Selecting from crystals that contain cadmium by formation energy

Among 9 crystals that contain cadmium, the search looks for a formation energy of -1.6584 eV/atom, within 0.0300 eV/atom. Each candidate is calculated in turn with PBE in VASP 6.6.1.

Candidates and their volume per atom, known from earlier calculations:

<table>
<tr><th>candidate</th><th>structure</th><th>volume per atom (Å³)</th></tr>
<tr><td>MnZn3Cd2O6</td><td>P3m1</td><td>14.049</td></tr>
<tr><td>Mg3Mn2Cd3O8</td><td>Pmm2</td><td>11.576</td></tr>
<tr><td>CdHgSeS</td><td>R3m</td><td>28.388</td></tr>
<tr><td>Be3CdS4</td><td>P3m1</td><td>16.989</td></tr>
<tr><td>Cd2CuGeO4</td><td>Cm</td><td>14.690</td></tr>
<tr><td>ZnCdSe2</td><td>P3m1</td><td>26.649</td></tr>
<tr><td>CdHg2Te3</td><td>Imm2</td><td>36.685</td></tr>
<tr><td>MgCd3Se4</td><td>P-43m</td><td>29.047</td></tr>
<tr><td>Mg2Zn3CdSe5S</td><td>P3m1</td><td>25.085</td></tr>
</table>

Among crystals that contain cadmium, a larger volume per atom has mostly gone with a higher formation energy in earlier results, and the choice follows this.

First: Be3CdS4, with a formation energy of -0.8335 eV/atom. That is too high, so a crystal with a smaller volume per atom is next: Mg3Mn2Cd3O8, at 11.576 Å³. It gives -1.6753 eV/atom. That matches the target of -1.6584 eV/atom, so this is the crystal sought. The search ends after two runs.